We looked for a crystal among 9 crystals with the rock-salt structure whose elastic constant C12 is 11.88 GPa, within 2.00 GPa, calculating one candidate at a time using PET-OMat-S in UPET 0.3.1.

Earlier calculations give the following values of volume per atom for the candidates.

| candidate | volume per atom (Å³) |
|---|---|
| LaS | 25.39 |
| VN | 8.78 |
| ScTe | 25.63 |
| LaSb | 35.11 |
| ScS | 17.79 |
| ZrSi | 19.68 |
| HoN | 14.49 |
| ScSe | 20.59 |
| CsF | 28.62 |

Earlier data on crystals with the rock-salt structure point the way here. Those with a larger volume per atom mostly show a lower elastic constant C12. The search begins with LaS, which gives 25.12 GPa. Since the value is too high, the next candidate should have a larger volume per atom. That is CsF, at 28.62 Å³, and it yields 12.05 GPa. This crystal is the one we were looking for, so the search stops here.